**Search over shear strain between [001] and [010] for a wanted mean nearest-neighbour distance of Co2Pt2Si3Ge (Pm)**

The mean nearest-neighbour distance of Co2Pt2Si3Ge (Pm) is to reach 2.3118 Å within 0.0004 Å. The shear strain between [001] and [010] needed is found by calculations with r2SCAN in VASP. Calculations can be run at 0, +1.8, +3.6 and +5.4 % and at no other settings.

At 0 %: 2.3204 Å. With the value from the extreme setting too high, the search moves inward to +3.6 %, which gives 2.3155 Å. The last two runs, joined by a straight line, put the target near +6.3 %. At +5.4 %, the closest setting available: 2.3118 Å. That matches 2.3118 Å within tolerance, and the search stops here, after three runs.